## Adjustment of number of layers to reach the required band gap of BAs (P6_3/mmc)

For BAs (P6_3/mmc), the number of layers is varied until the band gap equals 0.482 eV within 0.040 eV. Each run is an r2SCAN calculation in GPAW 26.7.0. The crystal structures were relaxed beforehand with a different method, rev-vdW-DF2. Runs are available only at the following settings: 1, 2, 3 and 4 layers.

A first calculation at 4 layers returns 0.145 eV.

The first run used an end setting of the range and the result was too low. Only settings on one side remain. The next run uses 3 layers, which gives 0.231 eV.

The last step went in the right direction but not far enough. The next run is at 1 layer, further on. It gives 0.989 eV.

Between 1 layer and 3 layers the result crosses the target. The run at 2 layers gives 0.457 eV.

This satisfies the tolerance, so no further runs are needed. Total: four runs.